### Matching a required surface energy within films that contain tantalum

For 9 films that contain tantalum I look for a surface energy of 1.470 J/m², allowing 0.070 J/m². The surface energy is calculated in the unnamed code with PBEsol, one candidate after another.

For each candidate, the table gives its mean nearest-neighbour distance from earlier calculations.

```json
[
  {"candidate": "TaGaO4(001)", "crystal structure": "P2/c", "film": "5.0 Å", "mean nearest-neighbour distance (Å)": 1.859},
  {"candidate": "TaCrO4(100)", "crystal structure": "Pmn2_1", "film": "7.6 Å", "mean nearest-neighbour distance (Å)": 1.845},
  {"candidate": "TiTa2Si2(100)", "crystal structure": "P4/mbm", "film": "9.9 Å", "mean nearest-neighbour distance (Å)": 2.507},
  {"candidate": "TaNb3N4(100)", "crystal structure": "Imm2", "film": "5.9 Å", "mean nearest-neighbour distance (Å)": 2.062},
  {"candidate": "TaNb3Ru4(010)", "crystal structure": "Cmmm", "film": "11.9 Å", "mean nearest-neighbour distance (Å)": 2.615},
  {"candidate": "TaMo3N4(010)", "crystal structure": "C2/m", "film": "4.3 Å", "mean nearest-neighbour distance (Å)": 2.079},
  {"candidate": "HfTa2Nb2C5(010)", "crystal structure": "Imm2", "film": "9.0 Å", "mean nearest-neighbour distance (Å)": 2.146},
  {"candidate": "TaNb2WO8(010)", "crystal structure": "Cmm2", "film": "3.5 Å", "mean nearest-neighbour distance (Å)": 1.953},
  {"candidate": "Ta2WCN2(010)", "crystal structure": "Amm2", "film": "8.8 Å", "mean nearest-neighbour distance (Å)": 2.142}
]
```

Earlier results for films that contain tantalum show that those with a larger mean nearest-neighbour distance mostly have a higher surface energy, and I use this to guide the choice.

1. I start with TiTa2Si2(100) and obtain 3.083 J/m².
2. Too high. I therefore pick TaNb3N4(100), whose mean nearest-neighbour distance is smaller at 2.062 Å, and obtain 2.893 J/m².
3. The value exceeds the target. Next comes TaCrO4(100), with a smaller mean nearest-neighbour distance of 1.845 Å, and it gives 1.431 J/m².

This is the crystal I was looking for.